Here the question was which of 10 crystals that contain hafnium reaches a volume per atom of 17.63 Å³, to within 0.20 Å³. The candidates were done one after another with PBEsol in the unnamed code.

The mean atomic mass of every candidate was known beforehand. Here it is:

```
candidate,structure,mean atomic mass (u)
Hf2TiNbN2,Amm2,87.6
HfTi2Cr2N5,R3m,44.8
NaLaHf2O6,Imm2,61.5
ZrHf3Ti4Si8,Pm,65.2
Ba3Hf2PbO9,P4/mmm,74.7
HfMo2,cubic Laves,123.5
HfRhP,half-Heusler,104.1
Zr2Hf4SiGeO16,P-4m2,52.2
HfSnO4,Pmn2_1,60.2
HfTi2TaO8,Pm,48.6
```

The choice is guided by earlier results for crystals that contain hafnium: in those, a higher mean atomic mass mostly came with a larger volume per atom.

1. I started with ZrHf3Ti4Si8, which gives 15.71 Å³.
2. That is too low, so the next candidate should have a higher mean atomic mass: Hf2TiNbN2, with a mean atomic mass of 87.6 u. It gives 13.87 Å³.
3. This time the rule of thumb failed: Hf2TiNbN2 ended up further from the target. Clearly there is more to it than the mean atomic mass, but the search continues. Since the value falls short, the next candidate is HfMo2, whose mean atomic mass of 123.5 u is higher. The result is 17.52 Å³.

This is close enough to the target of 17.63 Å³, so the search ends here, after three runs.